The aim is to find the pressure at which ZrHfO4 (P4/mmm) has a band gap of 4.779 eV, to within 0.009 eV. I use mBJ in VASP. All calculations start from structures relaxed with PBEsol. The settings I can compute are limited to 0, 5, 10 and 15 GPa.

Starting at 10 GPa, I get 4.840 eV.

This is too high. A single run does not tell me the direction, so I add a run at 15 GPa and get 4.891 eV.

From a straight line through the last two points, the target lies at roughly 4.0 GPa. I use 5 GPa and get 4.781 eV.

It matches the target of 4.779 eV within the tolerance. Search complete.